Searching films with (11-20) faces for a crystal with a target surface energy

Goal: a surface energy of 0.206 J/m² (tolerance 0.020 J/m²) among 11 films with (11-20) faces. Method: PBE in the unnamed plane-wave code, one candidate per run. The table below gives the mean nearest-neighbour distance of each candidate, taken from earlier calculations.

\begin{tabular}{lrrr}
\hline
candidate & crystal structure & film & mean nearest-neighbour distance (Å) \\
\hline
In4SbAs3(11-20) & P3m1 & 8.9 Å & 2.675 \\
LuGaO3(11-20) & R3c & 8.1 Å & 1.943 \\
Ga2BiSb(11-20) & R3m & 9.0 Å & 2.709 \\
CaSiGe(11-20) & R3m & 11.8 Å & 2.626 \\
InGaZnO4(11-20) & R3m & 6.7 Å & 1.958 \\
SiGe2Pb(11-20) & P3m1 & 4.2 Å & 2.521 \\
Al3SbAs2(11-20) & P3m1 & 10.3 Å & 2.499 \\
CuAuSnBi(11-20) & P3m1 & 8.9 Å & 2.698 \\
Li2NbBiO6(11-20) & R-3 & 5.3 Å & 1.952 \\
GaInAs2(11-20) & R3m & 4.2 Å & 2.486 \\
CdSe(11-20) & NiAs type & 10.2 Å & 2.710 \\
\hline
\end{tabular}

Earlier results for films with (11-20) faces link the two properties: a larger mean nearest-neighbour distance mostly means a lower surface energy. I pick the candidate accordingly.

Starting candidate: LuGaO3(11-20), result 1.033 J/m².

Since the value exceeds the target, I took CdSe(11-20), whose mean nearest-neighbour distance is larger at 2.710 Å. The result was 0.207 J/m².

This crystal is the one I was looking for.